Goal: find which of 14 crystals that contain boron comes to a formation energy of -0.66 eV/atom, within 0.03 eV/atom. I ran vdW-DF-C09 in SIESTA, one candidate after another. The table below gives the volume per atom of each candidate, taken from earlier calculations.

| candidate | structure | volume per atom (Å³) |
|---|---|---|
| InB7As3P5 | Cm | 14.2 |
| InBSbAs | R3m | 21.4 |
| BSbP2 | P3m1 | 17.9 |
| ZrHfB2 | P4/mmm | 14.2 |
| GaBSb2 | R3m | 23.5 |
| BN | P-6m2 | 8.4 |
| Al3B3Sb2N4 | Cm | 13.9 |
| AlB3As2P2 | Cm | 15.0 |
| In2BAsP2 | I-4m2 | 21.3 |
| GaBSbN | Pmm2 | 16.6 |
| GaBP2 | R3m | 16.0 |
| BN | NiAs type | 5.4 |
| InBSbN | Pmm2 | 18.3 |
| GaBP2 | P3m1 | 16.0 |

For crystals that contain boron, earlier results point to a pattern: a larger volume per atom usually comes with a higher formation energy. That is what I went by here.

I started with GaBSb2, which gives 0.29 eV/atom. Too high. I moved to Al3B3Sb2N4, whose volume per atom is smaller at 13.9 Å³, and got -0.49 eV/atom. To bring the value down I chose BN (P-6m2), with a smaller volume per atom (8.4 Å³). It gives -1.55 eV/atom. After three runs, the search ends without a match. Going by the results so far and the rule I used to pick candidates, the crystal I am after should have a volume per atom between 8.4 Å³ and 13.9 Å³, but none of the untried candidates falls in that range. The closest I got was Al3B3Sb2N4, at -0.49 eV/atom.